# Searching point defects in crystals that contain oxygen for a wanted substitution energy

The question is which of 9 point defects in crystals that contain oxygen has a substitution energy of -2.393 eV, within 0.300 eV. It is answered by calculating the substitution energy of the candidates one by one, with PET-OMat-S in UPET.

From earlier calculations, the change in volume per atom is already available for every candidate. These values are shown below.

```
candidate    crystal structure                      defect  change in volume (%)
ZrO2                  P4_2/nmc  Ru-doped, cell of 48 atoms                 1.308
SrTi2PbO6                 P4mm  Na-doped, cell of 40 atoms                 7.306
CaIrO3                    Cmcm  Ta-doped, cell of 30 atoms                 1.013
Si2N2O                  Cmc2_1  Ge-doped, cell of 30 atoms                 1.277
BaSrTi2O6                 Amm2  Ta-doped, cell of 30 atoms                -0.223
YCuO2                     R-3m  Zn-doped, cell of 28 atoms                 0.364
IrO2                    rutile  Ga-doped, cell of 24 atoms                -0.638
Sr2Ca2BiSbO               I4mm  As-doped, cell of 35 atoms                -1.569
SrTiO3                  I4/mcm   K-doped, cell of 40 atoms                 0.278
```

From earlier results it is known that, for point defects in crystals that contain oxygen, the substitution energy is mostly higher when the change in volume per atom is larger. This rule, which is limited to point defects in crystals that contain oxygen, is followed here.

1. First, Zn-doped YCuO2 is calculated, and a value of 0.103 eV is found.
2. This result is too high, so a crystal with a smaller change in volume per atom is chosen next: Ga-doped IrO2, whose change in volume per atom is -0.638 %. It gives -2.465 eV.

The target, -2.393 eV, is met within the tolerance, so the search ends with this crystal after two runs.